Finding a target elastic constant C11 among crystals that contain tantalum

Which of 9 crystals that contain tantalum has an elastic constant C11 of 395 GPa, within 10 GPa? To find out, the elastic constant C11 is calculated for one candidate at a time with PET-MAD-S 1.6 in UPET.

Earlier calculations give the formation energy of each candidate, and these values are listed in the table below.

```
candidate            formation energy (eV/atom)
TiTaAl6 (P-6m2)                         -0.2527
Ta2Nb2WC5 (R-3m)                        -0.5302
Ta4InTe4Se4 (F-43m)                     -0.6747
Ta5NbN6 (P-62m)                         -1.3069
TaNb2Si3C6 (P3m1)                       -0.1258
Ta4V3C7 (R-3m)                          -0.6586
TaNb2VN4 (P3m1)                         -1.3371
Ta8C5 (R-3m)                            -0.7170
TaRuN (P4/nmm)                          -0.7322
```

Among crystals that contain tantalum, a higher formation energy has mostly gone together with a lower elastic constant C11 in earlier results, and the search uses this to decide which candidate to try.

We start with TaRuN, for which the calculation gives 451 GPa.

Because the last value is too high, the next candidate should have a higher formation energy. Ta4V3C7, at -0.6586 eV/atom, is chosen and yields 447 GPa.

Being above the target, the result points toward a higher formation energy, so we calculate Ta2Nb2WC5 (-0.5302 eV/atom) and find 428 GPa.

If the last two results are joined by a straight line, the target falls at a formation energy of about -0.3072 eV/atom. The nearest candidate still available is TiTaAl6, at -0.2527 eV/atom, with a result of 187 GPa.

At this point the search comes to an end without finding the crystal it was after. Both the guiding rule and the earlier results indicate a formation energy between -0.5302 eV/atom and -0.2527 eV/atom, but among the candidates not yet tried there is none whose formation energy lies between these bounds. The closest of the computed values was that of Ta2Nb2WC5, namely 428 GPa.